Search over pressure for the target lattice parameter a of AlGa3B2N6 (Amm2)

For AlGa3B2N6 (Amm2), we vary the pressure and calculate the lattice parameter a with vdW-DF-cx in SIESTA 5.4.2 until it meets 6.1489 Å, within 0.0100 Å. Only the settings 0, 0.5, 1 and 2 GPa are available for runs.

Starting at 0 GPa, the calculation gives 6.2703 Å.

The value so far is too high. Since pressure usually shortens the lattice parameters, the search moves to 1 GPa, which gives 6.1538 Å. This value falls within the tolerance, and the search concludes.